At what strain along [001] under uniaxial stress does the minimum direct gap of BP (zinc blende) come to 3.55 eV, within 0.01 eV? This is answered by calculations with r2SCAN+rVV10, carried out in VASP 6.6.1. The settings covered by the runs are -2.4, -1.6, -0.8 and 0 %. No other settings can be checked with this data.

The first run, at 0 %, gives 3.65 eV.
The search started at one end of the available settings. That first value is too high, so the remaining candidates all lie on one side, and -0.8 % comes next. Its result is 3.55 eV.
This meets the target of 3.55 eV within the tolerance. The search took two runs in total.